The goal is a band gap of 0.513 eV for Mo2SeS3 (P3m1), within 0.030 eV. We vary the biaxial strain in the (0001) plane and calculate each setting with PBE+D3(BJ) in VASP. We pick the answer from -3, -1.5, 0, +1.5 and +3 %, because those are the only settings we can run.

We start at 0 % and get 0.699 eV.

The value is too high. With only one run we cannot tell the direction, so a second run at +1.5 % follows and gives 0.526 eV. The result falls within the tolerance, and we stop after two runs.